ZrVC2 (P4/mmm): adjusting biaxial strain in the (001) plane to reach a target mean nearest-neighbour distance

We look for the biaxial strain in the (001) plane that brings the mean nearest-neighbour distance of ZrVC2 (P4/mmm) to 2.167 Å, within 0.002 Å, calculating each setting with PBEsol in Quantum ESPRESSO 7.5. Only the settings -1.5, 0, +1.5 and +3 % are available, so the search is limited to these values.

Run one is at 0 %. It gives 2.188 Å. Too high so far. To learn which way to move, we add a run at -1.5 %, which gives 2.190 Å.

Since the step went the wrong way, we run at +3 % on the opposite side and get 2.163 Å. Since the runs at 0 % and +3 % bracket the target, the next setting is +1.5 %, in between. It gives 2.175 Å. The target of 2.167 Å lies between the results for +1.5 % and +3 %, which are neighbouring settings, but neither result is within the tolerance. The closest is +3 %, with 2.163 Å. A straight line between the two results reaches the target at about +2.5 %.